At what pressure does the mean nearest-neighbour distance of InTlSeS (P4/mmm) come to 2.8527 Å, within 0.0010 Å? The runs below, done with PET-OMAD-S in UPET, answer this. Keep in mind that we can run it at 0, 0.5, 1 and 2 GPa, and at no other setting.

At 0 GPa, the first calculation gave 2.8585 Å. Up to now the value is too high. It is known that pressure usually brings the atoms closer together. Following that, the search moves on to 0.5 GPa, where the result is 2.8530 Å. That meets the target within the tolerance, so there was no need to go further. In all, the search used two runs.